Screening the elastic constant C11 of crystals of three elements

The candidates are 16 crystals of three elements, and the target is an elastic constant C11 of 164.8 GPa, within 10.0 GPa. Calculations with SevenNet-0 in SevenNet treat them one at a time.

The following table collects the volume per atom of each candidate from earlier calculations.

| candidate | structure | volume per atom (Å³) |
|---|---|---|
| In5Ni4Cu | P4/m | 15.8 |
| Lu5Sc3Te | P-62m | 27.0 |
| ZnSiO3 | R-3 | 9.4 |
| ZrGeO4 | I-4m2 | 13.0 |
| MgPt4Sn | F-43m | 18.0 |
| Sc2Cd3O6 | R3m | 14.9 |
| Mn3PdN | Pm-3m | 12.2 |
| PdPtSi | half-Heusler | 15.7 |
| VMnAs2 | P-3m1 | 16.1 |
| Cd5S4O | I-4m2 | 24.2 |
| SiCO4 | F-43m | 13.7 |
| In2TeN | R-3m | 21.4 |
| AlInSe3 | R-3 | 23.9 |
| Ti3Al3C5 | P6_3/mmc | 10.8 |
| Cu5Au3Sb8 | P-3m1 | 21.3 |
| Mg2SnSe3 | P-3m1 | 23.4 |

Within crystals of three elements, those with a larger volume per atom have mostly shown a lower elastic constant C11 in earlier results, and the selection follows this rule. The search opens with In2TeN, at 58.0 GPa. A value that is too low calls for a smaller volume per atom, so In5Ni4Cu, whose volume per atom is 15.8 Å³, is calculated next, giving 142.2 GPa. Following a straight line through the two latest results, the target lies at a volume per atom near 14.3 Å³, so Sc2Cd3O6 (14.9 Å³), the nearest remaining candidate, is tried and gives 164.9 GPa. This is the crystal that matches 164.8 GPa, found after three runs.